# Finding the biaxial strain in the (001) plane that gives SiGe3Sn2N8 (Cm) the wanted band gap

At what biaxial strain in the (001) plane does the band gap of SiGe3Sn2N8 (Cm) come to 1.476 eV (within 0.010 eV)? To find out, we ran r2SCAN calculations in the unnamed plane-wave code. Only a fixed set of settings is available for runs, namely 0, +0.5, +1 and +1.5 %.

At +1 %, the first calculation gives 1.511 eV. That is too high, and from one run we cannot tell which way to go, so the second run is at +0.5 %. It gives 1.565 eV.

From a straight line through the last two points, the target should be at roughly +1.32 %. At +1.5 %, the nearest setting, we get 1.450 eV. The search ends without a match. The target of 1.476 eV lies between the results for +1 % and +1.5 %, which are neighbouring settings, but neither result is within the tolerance. The closest is +1.5 % with 1.450 eV. A straight line between the two results would reach the target at about +1.29 %.

Below is the complete run log for this search, in the order the runs were made.

```
strain (%),band gap (eV)
1,1.511
0.5,1.565
1.5,1.450
```